Using GPAW 26.7.0 with r2SCAN, the mean nearest-neighbour distance is calculated for one candidate at a time, to find which of 11 crystals of three elements has a value of 2.61 Å, within 0.04 Å.

The table below lists the known mean atomic mass for each of the candidates.

| candidate | mean atomic mass (u) |
|---|---|
| Li2CdGe (P-6m2) | 49.73 |
| Zr2InN (P6_3/mmc) | 77.82 |
| ZnGa2S4 (I-4) | 47.58 |
| Ti2AlCu (Cmmm) | 46.57 |
| CuAu2Sn3 (C2/m) | 135.60 |
| SiGe2Sn (I-42d) | 73.01 |
| GaIn5As6 (Cm) | 91.11 |
| TiAl2Ru3 (P4/mmm) | 67.51 |
| Ge2SnO6 (C2/c) | 40.00 |
| AlGa4As5 (Imm2) | 68.05 |
| Ca3P2O8 (R-3m) | 23.86 |

Previous results for crystals of three elements indicate that the mean nearest-neighbour distance is mostly larger where the mean atomic mass is higher. This relation guided the search. The first calculation is for CuAu2Sn3 and gives 2.71 Å. The value is too high. The next choice is therefore GaIn5As6, which has a lower mean atomic mass of 91.11 u, and its result is 2.58 Å. This matches the target of 2.61 Å within the tolerance, so the search among the crystals ends here.